## Screening crystals of three elements for a target volume per atom

The target is a volume per atom of 10.787 Å³, within 0.700 Å³. There are 11 crystals of three elements to choose from. Each is calculated in turn with PBE in VASP. The table below gives the mean atomic mass of each candidate, which is already known.

| candidate | structure | mean atomic mass (u) |
|---|---|---|
| Zr6Zn16Fe7 | Fm-3m | 68.4 |
| Lu4Ni2C5 | Pmm2 | 79.8 |
| Si5GeC6 | P3m1 | 23.8 |
| V2CrO6 | I-42m | 27.8 |
| HfNiGe | half-Heusler | 103.3 |
| Mn6PdIr | P-6m2 | 78.5 |
| Sm11In9Fe4 | Cmmm | 121.3 |
| Ca2Mn3Ge2 | Pmma | 55.7 |
| Y5Ni15B4 | P4/mmm | 57.0 |
| Na6BiSb | P-6m2 | 58.6 |
| Pb2SeS | Pmm2 | 131.4 |

Among crystals of three elements, a higher mean atomic mass mostly goes with a larger volume per atom. This follows from earlier results and guides the search.

We start with Na6BiSb, which gives 30.634 Å³. This is too high, so the next candidate has a lower mean atomic mass: Si5GeC6, with 23.8 u. It gives 10.776 Å³. This matches the target of 10.787 Å³. The search stops with this crystal.